Which of 12 crystals that contain gallium has a maximum zone-centre phonon frequency without LO shift of 312.04 cm⁻¹, within 20.00 cm⁻¹? The maximum zone-centre phonon frequency without LO shift is calculated with PET-MAD-S 1.6 in UPET, one candidate at a time.

The table below collects the mean nearest-neighbour distance for every candidate, as found in earlier calculations.

```
candidate     structure  mean nearest-neighbour distance (Å)
LiGa2          fluorite                               2.5427
Ga4In2Sb3N3          Cm                               2.1722
GaInTeSe           P3m1                               2.6831
Ga2BiN3              Cm                               1.9939
AlGa3SbP3          Pmm2                               2.4132
GaIn3Te2Se2        F222                               2.8847
Ga5As2P3            R3m                               2.3812
Ga2MoB2            Imm2                               2.0306
AlGaAg2Te4          I-4                               2.6756
GaCuAsBr     I2_12_12_1                               2.4097
GaIn5Sb6           P3m1                               2.7859
KGaHg2            F-43m                               3.2366
```

For crystals that contain gallium, earlier results suggest that mean nearest-neighbour distance and maximum zone-centre phonon frequency without LO shift move in opposite directions: a larger mean nearest-neighbour distance usually means a lower maximum zone-centre phonon frequency without LO shift. This is how the candidates are chosen.

First calculated: AlGa3SbP3, giving 430.57 cm⁻¹. The result is too high. We move to a crystal with a larger mean nearest-neighbour distance, LiGa2 (2.5427 Å), which gives 431.74 cm⁻¹. For LiGa2 the value went the wrong way. This shows that mean nearest-neighbour distance is only a rough guide, and the search continues. Since the value lies above the target, we take GaInTeSe, whose mean nearest-neighbour distance is larger at 2.6831 Å. Its result is 158.19 cm⁻¹. Through the last two results a straight line suggests a mean nearest-neighbour distance near 2.6041 Å. AlGaAg2Te4, at 2.6756 Å, is the nearest of the remaining candidates and gives 294.43 cm⁻¹. So this crystal meets the target 312.04 cm⁻¹, and no further candidates need to be checked.